Biaxial strain in the (001) plane needed for a chosen volume per atom in MnFeNiPt (Pmmm)

This search finds the biaxial strain in the (001) plane for which the volume per atom of MnFeNiPt (Pmmm) equals 12.26 Å³ within 0.02 Å³. Calculations: PBEsol, VASP. The search is limited to -2.4, -1.6, -0.8 and 0 %. Runs at other settings are not possible.

At -1.6 %, the first run gives 12.05 Å³. Because stretching a crystal usually gives it more volume, a result that is too low calls for a move toward 0 %. That run gives 12.26 Å³. This is within the tolerance, so the search ends.